**Setting the share of Ca replaced by Sr to reach a target mean nearest-neighbour distance in Ca3AsBr3 (Pm-3m)**

This section finds the share of Ca replaced by Sr that gives Ca3AsBr3 (Pm-3m) a mean nearest-neighbour distance of 3.1309 Å, within 0.0080 Å. All runs used r2SCAN as implemented in GPAW 26.7.0. Only 0, 33.3, 66.7 and 100 % are available as settings for the runs.

Starting at 0 %, we obtain 2.9639 Å.

An extreme setting was tried first. It gave a value that was too low, which left settings on one side only. The second run, with 66.7 %, gave 3.0524 Å.

The value moved toward the target but did not reach it. The next run, at 100 %, gives 3.1286 Å.

At 100 %, the value of 3.1286 Å meets the target of 3.1309 Å.